**A crystal with the target transverse speed of sound among crystals of three elements**

Among 12 crystals of three elements, I searched for one whose transverse speed of sound equals 1.197 km/s to within 0.100 km/s, using PET-OMat-S calculations in UPET 0.3.1, one candidate at a time. From earlier calculations, I have the following values of volume per atom for the candidates.

| candidate | structure | volume per atom (Å³) |
|---|---|---|
| Sr3AlN3 | P6_3/m | 19.566 |
| Ta3Si5Ge | C2 | 14.989 |
| Ni2Cu2Rh | I4/mmm | 11.940 |
| HfV3O8 | C2/m | 10.899 |
| CaCuBi | P6_3mc | 24.356 |
| AlBP2 | P3m1 | 16.144 |
| Mn2TeS | R3m | 26.366 |
| AlCo4W | F-43m | 11.800 |
| W3Mo5N8 | P3m1 | 10.173 |
| Hg4SeS3 | P-43m | 27.915 |
| Al5As3P2 | I-4m2 | 22.427 |
| Hg2SeS | I-42d | 28.845 |

In earlier results for crystals of three elements, the ones whose volume per atom is larger mostly have a transverse speed of sound that is lower. This trend, which I apply only within crystals of three elements, guided the choice.

The first candidate is W3Mo5N8, whose transverse speed of sound comes out as 4.208 km/s.

Since the result exceeds the target, the next candidate has a larger volume per atom. I took Mn2TeS (26.366 Å³) and obtained 1.235 km/s.

That is within the tolerance of the target, and I stopped the search at this crystal.